Finding the biaxial strain in the (0001) plane at which HfSnO4 (P-3m1) reaches a target minimum direct gap

Our aim is to find the biaxial strain in the (0001) plane at which HfSnO4 (P-3m1) has a minimum direct gap of 2.02 eV, within 0.04 eV. To this end we carry out a series of rVV10 calculations in Quantum ESPRESSO. Before these calculations were made, the crystal structures had been relaxed with a different method, PBE+D3(BJ). Here the choice is limited: a run can be performed at -2, -1, 0, +1 and +2 %, and at no other setting.

The first run, at 0 %, gives 2.18 eV. That lies above the target. With only one run we do not yet know which way to move, so we add a run at −2 %, which yields 2.54 eV. If we draw a straight line through the last two results, it meets the target at roughly +0.9 %. We therefore run at +1 %, the closest setting available, and obtain 2.00 eV. That falls within the tolerance, so no further runs are needed, and the search is complete after three runs.